At which number of layers does the band gap of Ga2SeS (P3m1) reach 3.1 eV, within 0.1 eV? Calculations with HSE06@PBE in GPAW answer this question. Structural relaxation preceded the calculations and was done with r2SCAN+D3(BJ). At present, runs can be set up at 1, 2, 3 and 4 layers only.

Starting at 3 layers, the calculation yields 2.2 eV. With the value below the target and only one run so far, a second run at 2 layers is needed. It yields 2.5 eV. Still short of the target after a step in the right direction, the search moves on to 1 layer, which gives 3.1 eV. Since the result falls within the tolerance of the target, the search ends.